## Tuning the volume per atom of MoSiGe (I4mm) by biaxial strain in the (001) plane

Target: a volume per atom of 14.28 Å³ for MoSiGe (I4mm), within 0.05 Å³. Setting: biaxial strain in the (001) plane. Method: PBE in VASP 6.6.1. Calculations are available only at -2, -1, 0, +1 and +2 %.

A first run at 0 % yields 14.50 Å³. The current result is too high. It is known that stretching a crystal usually gives it more volume. The search therefore moves to −1 %, which gives 14.28 Å³. This is within the tolerance of the target, so the search stops.